A search among crystals that contain hafnium for a given mean nearest-neighbour distance

To find a crystal among 13 crystals that contain hafnium whose mean nearest-neighbour distance equals 2.144 Å within 0.020 Å, we calculated the mean nearest-neighbour distance candidate by candidate using AM05 in VASP. For all candidates, the mean atomic mass is available in advance and is summarized below.

| candidate | mean atomic mass (u) |
|---|---|
| ZrHf2GeO8 (Pmm2) | 54 |
| ZrHfTi2Si4 (Pm) | 60 |
| BaNaHfBiO6 (F-43m) | 64 |
| Hf3TiSi4 (Cmmm) | 87 |
| Hf2Sn2Pb3C3 (R3m) | 125 |
| Hf3TiN4 (Pm-3m) | 80 |
| HfWN2 (C2/m) | 98 |
| HfPN3 (Amm2) | 50 |
| Mg2HfTiO6 (Fm-3m) | 37 |
| HfRu2N3 (P-3m1) | 70 |
| ZrHfTi2O8 (Cmm2) | 41 |
| Hf2AlC (R-3m) | 99 |
| HfTi4Ta2VSi8 (Cmmm) | 63 |

Since earlier results for crystals that contain hafnium show that a larger mean nearest-neighbour distance is mostly found where the mean atomic mass is higher, the search was directed accordingly.

The search started with HfWN2, whose mean nearest-neighbour distance comes out as 2.193 Å. This is above the target, so we turned to a crystal with a lower mean atomic mass, namely Hf3TiSi4 (87 u), which gives 2.587 Å. Against the rule of thumb, Hf3TiSi4 yields a value further from the target, so the mean atomic mass alone cannot account for the trend. We continued with the candidates still left. As the value lies above the target, the search continued with ZrHfTi2O8, which has a lower mean atomic mass of 41 u and gives 1.970 Å. Going by a linear estimate through the last two results, the target lies at a mean atomic mass near 54 u. Among the remaining crystals, ZrHf2GeO8 is closest with 54 u, and it gives 2.003 Å. This is below the target, so we turned to a crystal with a higher mean atomic mass, namely HfRu2N3 (70 u), which gives 2.134 Å. This candidate is accordingly the crystal in question, which brought the search to an end.